This section searches for the strain along [111] under uniaxial stress that brings the maximum zone-centre phonon frequency without LO shift of Li3Bi (Fm-3m) to 337.4 cm⁻¹, within 2.0 cm⁻¹. All runs use r2SCAN in GPAW. The calculations are possible at -2.25, -1.5, -0.75 and 0 % and at no other setting.

We start at -1.5 % and obtain 332.0 cm⁻¹.

Because the result is too low and one run gives no direction, we add a run at 0 %, which yields 314.3 cm⁻¹.

Drawing a straight line through the last two results, we place the target at about -1.96 %. At -2.25 %, the nearest setting we can use, the result is 341.5 cm⁻¹.

The search ends here without a setting that works. Between -2.25 % and -1.5 % the result crosses 337.4 cm⁻¹, but both values fall outside the tolerance. Of the two, -2.25 % comes closest with 341.5 cm⁻¹. A straight line between them hits the target at roughly -1.93 %.